Our aim is to find the biaxial strain in the (111) plane at which Nb (bcc) has an in-plane stress of -0.9 GPa, within 0.2 GPa. To this end we carry out a series of PBEsol calculations in ABINIT. Here the choice is limited: a run can be performed at -2.4, -1.2, +1.2 and +2.4 %, and at no other setting.

The first run, at -2.4 %, gives -1.8 GPa. We know that more stretching needs more tensile stress. With the current value too low, this points us toward +1.2 %, and the run there gives 0.5 GPa.

Fitting a straight line to the last two points, we expect the target at about -1.0 %, so the next run is at -1.2 %, the nearest available setting. It yields -1.0 GPa. This meets the target of -0.9 GPa within the tolerance, which brings the search to an end.